**Selecting one of the sheets that contain antimony by its in-plane Young's modulus**

Among 13 sheets that contain antimony, we seek one whose in-plane Young's modulus is 93.4 N/m, to within 3.0 N/m. Each candidate is calculated in turn with PBEsol, using VASP 6.6.1. Earlier work has established the mean nearest-neighbour distance of all candidates. The values are as follows.

\begin{tabular}{lr}
\hline
candidate & mean nearest-neighbour distance (Å) \\
\hline
BiSbTeSe2 & 2.89 \\
SnBiSbTe4 & 3.06 \\
NbSbC2 & 2.09 \\
SnBiSbSe4 & 2.87 \\
InSbTeSe2 & 2.80 \\
SbBrO & 2.53 \\
ScSbTe3 & 2.90 \\
InSbSe3 & 2.76 \\
ScGeSbTe4 & 2.88 \\
TaSbC2 & 2.09 \\
PbSb2Te4 & 3.06 \\
GeSb2S4 & 2.63 \\
GeSb2Se4 & 2.76 \\
\hline
\end{tabular}

The choice is guided by a tendency seen in earlier results for sheets that contain antimony: a larger mean nearest-neighbour distance mostly goes with a lower in-plane Young's modulus. We begin with SnBiSbSe4, for which the calculation gives 82.9 N/m. Too low a value calls for a smaller mean nearest-neighbour distance. The next candidate is GeSb2Se4, at 2.76 Å, and it yields 92.4 N/m. This crystal is therefore the one sought, and the search ends here.